## Search for a target density among crystals of two elements

Among 13 crystals of two elements, one is sought whose density equals 10.9 g/cm³ within 0.4 g/cm³. Each candidate is calculated in turn with PBEsol in VASP 6.6.1. Before the search, the mean atomic mass of all candidates is known. The values are given below.

\begin{tabular}{lrr}
\hline
candidate & structure & mean atomic mass (u) \\
\hline
CaMn & CsCl type & 47.51 \\
Pd3Pt & P-6m2 & 128.59 \\
Si15Ge & P3m1 & 30.87 \\
Sn2C & I4\_1/amd & 83.14 \\
LaIn3 & Cu3Au type & 120.84 \\
In3Au2 & P-3m1 & 147.68 \\
Zn3Pd & P-6m2 & 75.64 \\
TiAl4 & I4/mmm & 31.16 \\
InSb & R-3m & 118.29 \\
AuSn2 & fluorite & 144.80 \\
CdAu & WC type & 154.69 \\
Al3In & P-6m2 & 48.94 \\
MnGa & P2\_13 & 62.33 \\
\hline
\end{tabular}

Earlier results for crystals of two elements indicate that the mean atomic mass and the density mostly rise together. Candidates with a higher mean atomic mass are therefore expected to have a higher density.

For the first candidate, Zn3Pd, the calculated density is 8.9 g/cm³.

Since the result is below the target, a crystal with a higher mean atomic mass is chosen next. This is Sn2C, whose mean atomic mass is 83.14 u, and its result is 7.8 g/cm³.

Here the rule of thumb fails: Sn2C moves the result away from the target. The mean atomic mass alone cannot predict the outcome, so the search proceeds. Since the result is below the target, a crystal with a higher mean atomic mass is chosen next. This is LaIn3, whose mean atomic mass is 120.84 u, and its result is 7.7 g/cm³.

Contrary to the rule of thumb, LaIn3 gives a value further from the target. This shows that the mean atomic mass does not decide the outcome alone, and the search goes on. Because the last result is too low, the search moves to a crystal with a higher mean atomic mass, namely CdAu (154.69 u). The result is 14.0 g/cm³.

A linear estimate from the last two results suggests a mean atomic mass of roughly 138.03 u. The closest remaining candidate is AuSn2 (144.80 u), which yields 9.7 g/cm³.

The last two results, joined by a straight line, indicate a mean atomic mass of about 147.56 u. The next candidate is therefore In3Au2, whose mean atomic mass of 147.68 u is closest, and the calculation gives 10.8 g/cm³.

This crystal meets the target of 10.9 g/cm³ within the tolerance, and the search ends after six runs.